This entry finds the biaxial strain in the (001) plane at which the strain normal to the plane of RuWO4 (Cmmm) reaches 3.548 %, within 0.300 %. Calculations with PBE in SIESTA 5.4.2 supply each value. Runs are possible at -2.4, -1.2, +1.2 and +2.4 % only.

The initial setting is −1.2 %, and the result is 1.556 %. So far the result is too low, and a crystal that is stretched in a plane usually gets thinner across it. The next run therefore uses −2.4 % and yields 3.580 %. This result is close enough to 3.548 %, and the search ends after two runs.